The density of InBP2 (R3m) as a function of biaxial strain in the (0001) plane

This section determines the biaxial strain in the (0001) plane at which InBP2 (R3m) attains a density of 4.069 g/cm³, within 0.010 g/cm³, using PBE calculations carried out in VASP. Calculations are available at -2, -1, 0, +1 and +2 % and at no other settings.

The first run, at 0 %, gives 4.204 g/cm³.
With the current result too high, the next step follows from the fact that stretching a crystal usually lowers its density. That step is +1 %, and its value is 4.140 g/cm³.
The linear estimate from the last two runs is about +2.1 %, and the nearest available setting, +2 %, yields 4.075 g/cm³.
This lies within the tolerance of the target, and the search ends after three runs.

The complete sequence of runs, as carried out, is summarised in the following table.

```
strain (%)  density (g/cm³)
0                     4.204
1                     4.140
2                     4.075
```